Screening crystals of space group R3m that contain sulfur for a target band gap

Among 15 crystals of space group R3m that contain sulfur, one with a band gap of 2.4 eV, within 0.1 eV, was sought. Candidates were calculated one after another with revTPSS, using VASP 6.6.1. All crystals were taken in structures that had already been relaxed with PBE.

Below, the already known mean atomic mass is listed for every candidate.

```
candidate,mean atomic mass (u)
MgZn4Se2S3,53.99
BaCaSO,56.37
GaAuTeS,106.59
Mg4CdS5,36.99
Zn3Cd2Se2S3,67.51
InAuTeS,117.86
ZnPb3Se3S,119.49
BaCdSO,74.45
Cd2SeS,83.96
Mg3ZnSe3S,50.91
RbK3SeS4,45.55
ZnS,48.72
LiGaS2,35.20
SnPbTeS,121.39
Sn4SeS7,64.85
```

For crystals of space group R3m that contain sulfur, earlier results indicated that the band gap was mostly smaller where the mean atomic mass was higher. This rule guided the search.

SnPbTeS was calculated first. Its band gap was 0.3 eV.

A candidate with a lower mean atomic mass was needed because the result was too low. ZnS, with 48.72 u, gave 2.2 eV.

A straight line through the last two results put the target at a mean atomic mass of about 41.07 u. Of the remaining candidates, Mg4CdS5 came nearest, at 36.99 u, and it gave 2.4 eV.

The search ended here, since this was the crystal that had been sought.